## Finding the biaxial strain in the (110) plane at which GaP (zinc blende) reaches a target minimum direct gap

We want the biaxial strain in the (110) plane at which GaP (zinc blende) has a minimum direct gap of 1.888 eV. A tolerance of 0.020 eV is allowed. The runs use PBEsol in VASP. Runs are possible only at -1, 0, +1 and +2 %.

First run: +2 %. Result: 1.400 eV.

As the first run was made at an end of the range and fell short, there is just one direction left to explore. Trying +1 % gives 1.616 eV.

From the last two runs, a linear estimate gives about -0.3 %. The closest setting we can use is 0 %. This gives 1.820 eV.

The value moved the right way. It is still short of the target. At -1 %, further on, it is 1.877 eV.

The tolerance is met, and no further run is needed.